The task is to find which of 13 crystals of space group Cm that contain nitrogen has a density of states near the Fermi level of 0.218 states/eV per atom, within 0.020 states/eV per atom. We calculate the density of states near the Fermi level one candidate at a time with PBEsol in VASP.

For each candidate, the volume per atom is known from earlier calculations and appears in the following table.

```
candidate    volume per atom (Å³)
TiNbMo2N4                     9.9
Ta2Nb3CN4                    10.8
TaW2CN2                      10.3
AlB4As2N3                    10.1
AlGa2As2N                    18.2
Sc4TiPN4                     12.1
InBPN                        13.3
Zr2HfNb2N5                   11.2
TiWN                         11.9
Ga3AsPN                      17.8
VW3CN3                       10.9
GaIn4Sb4N                    28.4
Al3Ga2As2N3                  14.6
```

Earlier results for crystals of space group Cm that contain nitrogen show that a larger volume per atom mostly goes with a lower density of states near the Fermi level. This guides the choice of the next candidate. We start with TiNbMo2N4, which gives 0.448 states/eV per atom. That is too high, so the next candidate has a larger volume per atom: Ga3AsPN, at 17.8 Å³. It gives 0.017 states/eV per atom. A linear estimate places the target at about 14.1 Å³ in volume per atom, so we run Al3Ga2As2N3, whose volume per atom of 14.6 Å³ is nearest. The result is 0.176 states/eV per atom. Fitting a straight line to the last two points gives a volume per atom of roughly 13.8 Å³. Of the remaining crystals, InBPN comes closest at 13.3 Å³. It yields 0.176 states/eV per atom. The value undershoots, so we select TiWN, whose volume per atom of 11.9 Å³ is smaller. This gives 0.369 states/eV per atom. The linear estimate from the last two results points to a volume per atom near 13.0 Å³. We take Sc4TiPN4 (12.1 Å³), the nearest of those left, and get 0.203 states/eV per atom. This crystal fits the target of 0.218 states/eV per atom, and the search stops here.